Biaxial strain in the (0001) plane required for a given strain normal to the plane of Y2O3 (R-3c)

The objective is a strain normal to the plane of -1.1 % for Y2O3 (R-3c), to within 0.1 %, by adjusting the biaxial strain in the (0001) plane. Each run is a PET-OMAD-S calculation in UPET 0.3.1. Calculations are available only at the following settings: -1.5, -0.75, +0.75 and +1.5 %.

The first run, at -1.5 %, gives 1.5 %. At this stage the result is too high. It is known that a crystal that is stretched in a plane usually gets thinner across it. The search therefore moves to -0.75 %, where the value is 0.6 %. From a straight line through the previous two points, the target should be reached at roughly +0.67 %. The next run, at +0.75 %, gives -0.4 %. A linear estimate from the last two runs places the target near +1.80 %. The run is therefore made at +1.5 %, the closest available setting, and gives -1.1 %. This is within the tolerance of the target, and the search ends.